Using PBEsol+SOC in VASP, I searched for the biaxial strain in its plane that gives Sn3Se4S2 (single layer) a band gap of 0.876 eV, within 0.008 eV. Before these calculations, the structures were relaxed with PBEsol. I could only run the calculations at -0.8, 0, +0.8 and +1.6 %.

Starting at 0 %, I get 0.782 eV. The value is too low. With only one run the direction is unknown, so I try +0.8 % next, which gives 0.832 eV. Drawing a straight line through the last two results, I expect the target at about +1.50 %. At +1.6 %, the nearest setting, I get 0.880 eV. This falls within the tolerance, so I ended the search.